# Picking a crystal by its Fermi velocity among crystals of three elements

Out of 8 crystals of three elements, we want the one with a Fermi velocity of 8.386 ×10⁵ m/s, give or take 0.200 ×10⁵ m/s. Each candidate gets its own RPBE run in Elk 10.4.9. One thing to know: the crystal structures came from an earlier relaxation with LDA. What we know going in is the mean atomic mass of every candidate:

| candidate | structure | mean atomic mass (u) |
|---|---|---|
| GaSbN2 | P-4m2 | 54.9 |
| InAuPd2 | Heusler | 131.2 |
| MnFeNi | P3m1 | 56.5 |
| MnFePt | P3m1 | 102.0 |
| AuPd2Bi | Heusler | 154.7 |
| AuHgPd2 | Heusler | 152.6 |
| MnFeCo | P3m1 | 56.6 |
| MnFePd | P3m1 | 72.4 |

Here is a useful trend. Among crystals of three elements, when the mean atomic mass is higher, the Fermi velocity is mostly higher too. Earlier results show this. We follow it. First candidate: MnFePt. Result: 3.219 ×10⁵ m/s. Too low. So next we want a higher mean atomic mass. That's AuHgPd2, at 152.6 u. It gives 8.161 ×10⁵ m/s. Below target. Next is AuPd2Bi, whose mean atomic mass is higher, at 154.7 u. We get 8.331 ×10⁵ m/s. Good. This is the crystal we wanted.